## Ionisation energy among films that contain aluminium

The aim is to identify, among 14 films that contain aluminium, a crystal whose ionisation energy is 5.86 eV within 0.10 eV. Calculations with HSE06 in VASP 6.6.1 are performed on one candidate at a time. Prior to these calculations, the structures were relaxed with PBEsol. Previous calculations have established the band gap of each candidate, and these values are summarized in the table.

```
candidate          crystal structure                    film  band gap (eV)
AlGa4P5(11-20)                   R3m                   7.7 Å          1.922
NaAlO2(11-20)                   R-3m                   8.6 Å          4.520
GaAlN2(11-20)                   P3m1                   9.4 Å          3.610
Al2SbAs(11-20)                   R3m                  12.6 Å          1.279
Al2GaSb3(11-20)                 P3m1                   8.7 Å          1.252
AlGa4As3P2(11-20)                R3m                   7.9 Å          1.737
AlGaSi2O7(001)                     –  9 Å, Ga at the surface          5.768
AlInBAs3(100)                   Imm2                   3.8 Å          1.280
Al4GaAs5(100)                    I-4                  13.5 Å          1.093
Al3SbAs2(100)                   Imm2                   8.3 Å          1.693
Al3GaSb3P(010)                    Cm                  10.6 Å          1.096
AlGaSbP(11-20)                  P3m1                  12.3 Å          1.393
InAlN2(110)                    I-42d                  10.0 Å          2.144
Al2O3(0001)                        –  9 Å, Al at the surface          6.466
```

Earlier results for films that contain aluminium show that those with a larger band gap mostly have a higher ionisation energy, and this tendency guides the choice of candidates.

The first calculation concerns Al2SbAs(11-20) and yields an ionisation energy of 5.38 eV.

The value lies below the target. The next candidate is therefore InAlN2(110), with a larger band gap of 2.144 eV, and its calculation yields 6.05 eV.

A straight line through the last two results places the target at a band gap of about 1.899 eV. Among the remaining candidates, AlGa4P5(11-20) comes nearest, with 1.922 eV, and gives 5.88 eV.

The result matches the target of 5.86 eV, so this crystal is the one sought, found after three runs.